Which of these 13 crystals of space group P6_3/mmc has a mean nearest-neighbour distance of 3.052 Å, within 0.040 Å? We find out by calculating mean nearest-neighbour distance for one candidate after another with PBE in VASP. Here's the mean atomic mass of each candidate, which we already know:

```
candidate,mean atomic mass (u)
InSiPb,116.70
SrAuAs,119.84
AlWN2,59.71
Li2S,15.31
Mo2AlC,57.72
TiAl3C3,23.55
Sc3Cd,61.82
VHI,59.62
Na2AgSn,68.14
NaAgSn,83.19
Ti4AlC3,31.81
GaInO3,46.51
SrReH9,25.72
```

In crystals of space group P6_3/mmc, the trend from earlier results is that the mean nearest-neighbour distance is mostly larger where the mean atomic mass is higher. We'll let that guide the choice.

1. Starting with TiAl3C3, the result is 2.042 Å.
2. Too low. Next is Na2AgSn, whose mean atomic mass is higher at 68.14 u, and it gives 3.054 Å.

So this is the crystal we were looking for.